# Search over strain along [110] under uniaxial stress for a target minimum direct gap in GaIn3P4 (P-43m)

The search described below seeks the strain along [110] under uniaxial stress at which GaIn3P4 (P-43m) has a minimum direct gap of 0.96 eV, within 0.01 eV, with every run done with r2SCAN in VASP 6.6.1. Each structure entered these calculations after a prior relaxation with PBE. Runs are available at -3, -2, -1 and 0 % and at no other settings, which means the setting in question can only be one of these.

A first calculation at 0 % yields 1.05 eV.

With the first run placed at an extreme setting and its result too high, the remaining choices all lay on one side of it. The search therefore continued with -1 %, and the result there was 1.03 eV.

The change went the right way but fell short, and a run further along, at -2 %, yields 1.00 eV.

From a straight line through the last two runs, the target should be reached at about -3.3 %. The next run is therefore made at -3 %, the nearest setting available, and gives 0.96 eV.

Since the value is within the tolerance, the search ends at this run, having used four runs in total.